Screening films that contain lanthanum by electron affinity

Target: an electron affinity of 2.6 eV, within 0.1 eV. Candidates: 8 films that contain lanthanum. Each is calculated with HSE06@PBE in GPAW 26.7.0, one at a time. Relaxation of the structures was done earlier with PBE, not with the method used here.

Earlier calculations provide the band gap for all candidates. They are listed here.

| candidate | crystal structure | film | band gap (eV) |
|---|---|---|---|
| LaAlO3(100) | I4/mcm | 5.4 Å | 5.3 |
| Li3LaSeC(11-20) | P3m1 | 6.1 Å | 1.6 |
| Na5La3Lu2O10(110) | – | 8 Å, Lu at the surface | 3.5 |
| La2O3(0001) | P-3m1 | 6.2 Å | 5.4 |
| LaAgO2(11-20) | R-3m | 7.7 Å | 3.9 |
| LaNbSi2O8(100) | I-4m2 | 3.5 Å | 3.4 |
| LaLu2YO6(11-20) | – | 8 Å, Y at the surface | 4.2 |
| La2WO6(11-20) | R-3 | 9.6 Å | 4.8 |

The choice is guided by earlier results for films that contain lanthanum. In these, the electron affinity is mostly smaller where the band gap is larger.

The first candidate is LaAgO2(11-20). Its electron affinity comes out at 1.6 eV. This is too low. A crystal with a smaller band gap is next: LaNbSi2O8(100), with 3.4 eV. It gives 4.5 eV. Linear estimate: a band gap of about 3.7 eV. Nearest candidate left: Na5La3Lu2O10(110), with 3.5 eV. Result: 2.1 eV. Result: none found. The search rule and the data collected place the band gap of the wanted crystal between 3.4 eV and 3.5 eV. Every candidate not yet tried lies outside this range. The closest value was Na5La3Lu2O10(110)'s, at 2.1 eV.